We sought the share of Sn replaced by Si at which the bulk modulus of SnO2 (rutile) reaches 214 GPa, within 4 GPa, using PBEsol calculations in VASP 6.6.1. Runs can be carried out only at 0, 25, 50, 75 and 100 %, with no intermediate settings.

A first calculation at 25 % gives a value of 205 GPa.

Being too low, this value called for a second run to establish the direction, and at 0 % we find 190 GPa.

The linear estimate based on the last two runs is about 40 %, and the closest setting that can be used, 50 %, gives 216 GPa.

The result lies close enough to 214 GPa to fall within the tolerance, and no further runs are needed.

For completeness, every run discussed in this section is collected in the following table in chronological order.

| share replaced (%) | bulk modulus (GPa) |
|---|---|
| 25 | 205 |
| 0 | 190 |
| 50 | 216 |